Which of the 9 crystals that contain carbon has a minimum direct gap of 3.42 eV, within 0.10 eV? We calculate the minimum direct gap of one candidate after another with BLYP in SIESTA. Before these calculations, the structures were relaxed with PBEsol, which is not the method used for the values themselves.

The mean atomic mass is already known for every candidate and is listed below:

| candidate | structure | mean atomic mass (u) |
|---|---|---|
| TiSi3C4 | P3m1 | 22.52 |
| SiC | R3m | 20.05 |
| CaH2CS3Cl | C2/m | 23.22 |
| Si4PbC5 | I-4m2 | 37.96 |
| HfSi3C4 | P3m1 | 38.85 |
| CaH2CClO3 | C2/m | 17.19 |
| ZrSiC2 | P6_3mc | 35.83 |
| Al4C3 | R-3m | 20.57 |
| Si4SnC5 | I-4m2 | 29.11 |

Since earlier results for crystals that contain carbon show that a higher mean atomic mass mostly comes with a smaller minimum direct gap, we choose the next candidate with this in mind.

For the first candidate, Al4C3, the calculation gives 2.26 eV.

The value is too low. A lower mean atomic mass should help, so we take CaH2CClO3, whose mean atomic mass is 17.19 u, and obtain 3.64 eV.

The linear estimate from the last two results is a mean atomic mass of roughly 17.73 u. Among those left, SiC (R3m), at 20.05 u, is nearest, and its calculation gives 3.55 eV.

After three runs, the search stops without finding the crystal it was meant to find. The rule behind the search and the values obtained so far place the wanted mean atomic mass between 20.05 u and 20.57 u, but no remaining candidate has a mean atomic mass in that range. Of the crystals computed, SiC (R3m) came closest, with 3.55 eV.